**Search among crystals of two elements for a prescribed minimum direct gap**

The search concerns which of 10 crystals of two elements has a minimum direct gap of 1.340 eV to within 0.100 eV. Candidates are evaluated one by one using r2SCAN+D4 in the unnamed code. Prior to these calculations, all structures were relaxed with r2SCAN.

The following table gives the mean atomic mass of each candidate, which is known in advance.

| candidate | structure | mean atomic mass (u) |
|---|---|---|
| Ga2S3 | Cc | 47.1 |
| CdTe | R3m | 120.0 |
| Lu2O3 | C2/m | 79.6 |
| ZnS | R3m | 48.7 |
| Ga2O3 | R-3c | 37.5 |
| CdS | R3m | 72.2 |
| Cu2O | Pn-3m | 47.7 |
| Ga2Te5 | I4/m | 111.1 |
| Al2O3 | C2/m | 20.4 |
| CdSe | R3m | 95.7 |

The choice of candidates is guided by earlier results for crystals of two elements, in which those with a higher mean atomic mass mostly show a smaller minimum direct gap. A value of 2.329 eV is obtained for Ga2S3, the first candidate. As the result is too high, CdS is calculated next, its mean atomic mass of 72.2 u being higher. It yields 1.585 eV. The target is estimated at a mean atomic mass of about 80.5 u by a straight line through the last two points, and Lu2O3, with 79.6 u, is the closest remaining choice. It gives 4.386 eV. For Lu2O3, the deviation from the target increases rather than decreases, which shows that the mean atomic mass is not all that matters. The search proceeds. A higher mean atomic mass is sought next because the value is too high, and Ga2Te5, with a mean atomic mass of 111.1 u, gives 1.359 eV. This crystal is therefore the one sought, and the search was ended after four runs.